The question was which of 12 crystals of two elements had a minimum direct gap of 4.892 eV, within 0.200 eV. We calculated the minimum direct gap one candidate at a time, with r2SCAN in the unnamed plane-wave code.

Earlier work had computed the volume per atom for all candidates. The values follow.

| candidate | structure | volume per atom (Å³) |
|---|---|---|
| GaSb | zinc blende | 28.818 |
| Al2O3 | R-3c | 8.496 |
| ZnS | wurtzite | 19.587 |
| CO2 | P4_12_12 | 7.493 |
| PbCl2 | Pnma | 26.710 |
| Si3Ge | R3m | 20.725 |
| PbF2 | Pnma | 15.963 |
| Ta2O5 | Pbam | 17.250 |
| ZnTe | zinc blende | 28.563 |
| PbBr2 | Pnma | 31.562 |
| CaF2 | P6_3/mmc | 12.007 |
| MgS | zinc blende | 22.689 |

We relied on a trend seen in crystals of two elements. Where the volume per atom was larger, the minimum direct gap was mostly smaller. The next candidate was picked on that basis. A first calculation on MgS gave a minimum direct gap of 4.141 eV. The result was below the target. We chose Si3Ge, whose volume per atom was smaller at 20.725 Å³. It gave 1.451 eV. Si3Ge moved the result away from the target, contrary to the rule. Other things besides volume per atom mattered. The search went on. As the last result is too low, we move to Al2O3, whose volume per atom is smaller at 8.496 Å³, and obtain 7.137 eV. The linear estimate gave a volume per atom of about 13.324 Å³. CaF2, at 12.007 Å³, was the nearest candidate left. Its result was 6.937 eV. Above the target. A crystal with a larger volume per atom was needed. We took ZnS (19.587 Å³), which gave 2.778 eV. Fitting a straight line to the last two results gave a volume per atom of about 15.734 Å³. The next run was on PbF2, with 15.963 Å³. The value was 5.013 eV. This was the one. It met the target of 4.892 eV, and the search ended after six runs.